This section records a search among 10 films that contain zinc for one with an electron affinity of 3.783 eV, within 0.070 eV. Each candidate was calculated in turn with LDA in CP2K 2026.2. The structures used here were relaxed beforehand with r2SCAN.

Earlier calculations give the band gap of all candidates, as listed below.

| candidate | crystal structure | film | band gap (eV) |
|---|---|---|---|
| ZnGeN2(11-20) | R3m | 6.4 Å | 0.74 |
| Zn2Cd2HgS5(11-20) | R3m | 8.0 Å | 1.57 |
| Na4ZnCdS4(001) | I222 | 10.9 Å | 1.92 |
| ZnO(110) | zinc blende | 11.3 Å | 1.06 |
| Zn2CdSe3(11-20) | P3m1 | 6.1 Å | 1.67 |
| ZnSnO3(0001) | R-3 | 14.0 Å | 1.73 |
| ZnTe(10-10) | P6_3mc | 3.7 Å | 1.93 |
| ZnCd2Se2S(100) | I-4m2 | 6.3 Å | 1.50 |
| La2ZnNiO6(11-20) | R-3 | 11.0 Å | 0.49 |
| ZnS(110) | zinc blende | 9.5 Å | 2.24 |

I relied on a trend seen in earlier results for films that contain zinc: where the band gap is larger, the electron affinity mostly falls.

The first candidate is ZnGeN2(11-20), and its electron affinity comes out as 5.130 eV.

That is too high, so I turned next to a crystal with a larger band gap: Zn2Cd2HgS5(11-20), whose band gap is 1.57 eV. It gives 4.528 eV.

Since the result is too high, the next candidate has a larger band gap. I chose ZnTe(10-10) (1.93 eV), which gives 3.722 eV.

This is the crystal sought, with a value that matches 3.783 eV within the tolerance.